The task is to find, among 13 crystals of three elements, one whose volume per atom is 11.65 Å³, within 0.20 Å³. Candidates are calculated one after another with revPBE in SIESTA.

Below, each candidate appears with its mean atomic mass, which is already known.

```
candidate         structure  mean atomic mass (u)
SnSiO3     cubic perovskite                    39
Mg2ZnO3                Immm                    27
ZrTiN2                 R-3m                    42
AlMoN2                P-3m1                    38
HfSiGe                 F222                    93
ReWP2                  Pmm2                   108
TaVC2                 P-3m1                    64
YNbO4                  P2/c                    41
TiTaO4                 Cmmm                    49
Ga3InO6                  R3                    42
TaVO4                  Cmmm                    49
ZrTi3N4                Cmmm                    36
LiBiO3                  R-3                    53
```

Earlier results for crystals of three elements show that those with a higher mean atomic mass mostly have a larger volume per atom. We use this to guide the choice. First up is HfSiGe, which gives 17.46 Å³. The value is above the target. A lower mean atomic mass is therefore sought, and ZrTi3N4 (36 u) is calculated next, giving 10.50 Å³. The result is below the target, which points to a crystal with a higher mean atomic mass. For TiTaO4, with a mean atomic mass of 49 u, the value obtained is 11.58 Å³. The result is close enough to 11.65 Å³, so we have found the crystal we were after.